Among 12 crystals that contain antimony, we look for one whose Young's modulus comes to 58.48 GPa, with a tolerance of 5.00 GPa. We compute the Young's modulus candidate by candidate, using HSE06 in the unnamed code. Each candidate's mean nearest-neighbour distance is known from earlier calculations. The values are as follows.

```
candidate,structure,mean nearest-neighbour distance (Å)
BaCa3Sb2O,I4mm,2.775
NiCuPdSb,Pmmm,2.649
AlB2SbAsP,Cm,2.144
BaSrCa2Sb2O,Imm2,2.799
BaSrAgSbO6,I-4,2.121
Al2B4Sb2As3P,Cm,2.169
MgZnSi2Sb2As2,C2,2.480
Al2B4Sb2AsP3,Cm,2.122
ZnSiSbAs,I2_12_12_1,2.467
AlB2SbAs2,P3m1,2.204
Al2GaSbAs2,P3m1,2.493
BaSr2CaSb2O,I4mm,2.821
```

Earlier results for crystals that contain antimony show that those with a larger mean nearest-neighbour distance mostly have a lower Young's modulus. I use this to guide the choice.

Our first calculation treats NiCuPdSb and gives a Young's modulus of 115.01 GPa. Since the last value is too high, the next candidate is BaSrCa2Sb2O, with a larger mean nearest-neighbour distance of 2.799 Å. We obtain 61.05 GPa. That is close enough to 58.48 GPa, and the search ends with this crystal.